Searching crystals that contain chromium for a target maximum zone-centre phonon frequency without LO shift

To determine which of 12 crystals that contain chromium has a maximum zone-centre phonon frequency without LO shift of 534.75 cm⁻¹ (tolerance 20.00 cm⁻¹), successive PBEsol calculations were performed in Quantum ESPRESSO 7.5, one candidate at a time.

Prior calculations have established the mean nearest-neighbour distance of all the candidates, and we summarise them as follows.

| candidate | structure | mean nearest-neighbour distance (Å) |
|---|---|---|
| CrC | rock salt | 2.012 |
| CaCrS4 | I4_1/amd | 2.193 |
| NbCrN2 | P4/mmm | 2.110 |
| ZrCrN2 | P4/mmm | 2.177 |
| K3NaCr2O8 | P-3m1 | 1.912 |
| MnCr2S4 | spinel | 2.355 |
| TiCrC2 | R-3m | 2.057 |
| CrPtTe2 | P-3m1 | 2.764 |
| CrMoCN | P3m1 | 2.064 |
| Cr3Si | Fm-3m | 2.444 |
| MgCrO4 | I4_1/amd | 1.718 |
| CrBO3 | R-3c | 1.503 |

Among crystals that contain chromium, earlier results show that a larger mean nearest-neighbour distance generally goes with a lower maximum zone-centre phonon frequency without LO shift. This trend guided the choice of candidates. The initial candidate was TiCrC2, whose maximum zone-centre phonon frequency without LO shift came out at 734.93 cm⁻¹. The result lies above the target. The next candidate, MnCr2S4, has a larger mean nearest-neighbour distance (2.355 Å) and gave 356.45 cm⁻¹. A linear estimate based on the two latest results puts the target near a mean nearest-neighbour distance of 2.215 Å. The nearest remaining candidate is CaCrS4, with 2.193 Å, which yielded 538.53 cm⁻¹. This crystal thus satisfies the target of 534.75 cm⁻¹ and concludes the search.